**Finding the pressure that gives HgPbSeS (Pmm2) a chosen lattice parameter a**

For HgPbSeS (Pmm2), we search for the pressure that gives a lattice parameter a of 4.119 Å within 0.010 Å. The calculations use PBE+D3 in CP2K 2026.2. Calculations are possible at 0, 3, 4.5 and 6 GPa and at no intermediate or further settings.

The first run, at 0 GPa, gives 4.269 Å.

So far the result is too high, and pressure usually shortens the lattice parameters. The search therefore continues with 4.5 GPa and obtains 4.086 Å.

A linear estimate from the last two runs places the target near 3.7 GPa. We run at 3 GPa, the closest setting available, and obtain 4.115 Å.

This lies within the tolerance of the target, so the search ends.